# Searching crystals of space group P31m for a target Debye temperature

Among 8 crystals of space group P31m, we look for a Debye temperature of 349.0 K, within 8.0 K. One candidate at a time, MACE-MPA-0 calculations in MACE give the Debye temperature. Earlier calculations give the volume per atom for every candidate, as the following table shows.

| candidate | volume per atom (Å³) |
|---|---|
| SiGe8Sn3 | 25.96 |
| TiOsAs | 15.32 |
| Si5SnC6 | 11.42 |
| Al3B3Sb2PN3 | 13.81 |
| Ta5SiC6 | 12.59 |
| Na6Te5O | 31.66 |
| MgZn3Cd2O6 | 13.80 |
| Nb5SiC6 | 12.79 |

For crystals of space group P31m, earlier results link a larger volume per atom to a lower Debye temperature in most cases, and we pick candidates accordingly.

1. We begin with Na6Te5O and obtain a Debye temperature of 134.9 K.
2. We need a higher result, so we take SiGe8Sn3, with a smaller volume per atom of 25.96 Å³. The calculation gives 276.3 K.
3. The result is too low. Next comes TiOsAs, whose volume per atom is smaller at 15.32 Å³, and it yields 351.7 K.

This crystal matches the target of 349.0 K, and the search ends.